Finding a crystal with a given longitudinal speed of sound among crystals that contain titanium

We want a crystal with a longitudinal speed of sound of 8.394 km/s, to within 0.100 km/s, from a list of 12 crystals that contain titanium. The calculations, with PBEsol in the unnamed plane-wave code, go one candidate at a time. For each of the candidates, the mean nearest-neighbour distance is known from previous calculations:

```
candidate            mean nearest-neighbour distance (Å)
Ti2TaNbC4 (P4/mmm)                                2.1747
Ti3Al2W3 (R32)                                    2.5533
YTiTa2O8 (C2)                                     1.9551
ZrTiNb2N4 (P4mm)                                  2.1547
Zr2TiNbN4 (P4/mmm)                                2.2181
Ti4NiPt3Ge4 (P-43m)                               2.4813
TiTaCN (Pmm2)                                     2.1887
TiNbCu2 (Pmmm)                                    2.6511
Ti3Mo3C2N4 (P-3m1)                                2.1504
Ti2MoSi4Ge2 (C222)                                2.5412
Ti4Pt4Si3Ge (P-43m)                               2.5265
TiTaAl2Ru4 (R-3m)                                 2.6110
```

Among crystals that contain titanium, a larger mean nearest-neighbour distance has mostly gone together with a lower longitudinal speed of sound in earlier results, and the search makes use of this. First in line is Ti3Mo3C2N4, with a result of 8.592 km/s. This is too high, so the next candidate should have a larger mean nearest-neighbour distance: TiTaCN, with 2.1887 Å. It gives 6.734 km/s. Too low, so we move to a smaller mean nearest-neighbour distance. The choice is ZrTiNb2N4, whose mean nearest-neighbour distance is 2.1547 Å, and its result is 8.357 km/s. With this, the target of 8.394 km/s is met within the tolerance, and the search among the crystals is over.